The aim is to find the biaxial strain in the (110) plane at which the minimum direct gap of CsCl (CsCl type) reaches 4.72 eV, within 0.01 eV. Calculations with LDA in VASP are used to answer this. The choice is limited to -4.5, -3, -1.5 and 0 %, because runs were possible only at these settings.

The search begins at -3 %, and the result there is 4.81 eV.

The value is too high. Since a single run does not show the direction, a second run follows at 0 %, giving 4.97 eV.

A straight line through the last two runs reaches the target at about -4.7 %. The nearest available setting is -4.5 %, which gives 4.72 eV.

The result lies close enough to 4.72 eV to count as a match, and the search stopped here.